Finding the thickness of a film with (110) faces that gives Ba3ZnP2S (P4/mmm) a target electron affinity

At which thickness of a film with (110) faces does the electron affinity of Ba3ZnP2S (P4/mmm) reach 2.66 eV, within 0.02 eV? Answered by HSE06@PBE calculations in GPAW 26.7.0. The input structures are PBE relaxed structures. Settings other than 6.6, 9.9, 13.2 and 16.5 Å cannot be run.

Beginning at 13.2 Å: 2.71 eV. Too high, and the direction is not yet known, so a second run at 6.6 Å: 2.31 eV.

Target bracketed by 6.6 Å and 13.2 Å. Run at 9.9 Å, between them: 2.65 eV. The target of 2.66 eV is met within tolerance, so the search stops here.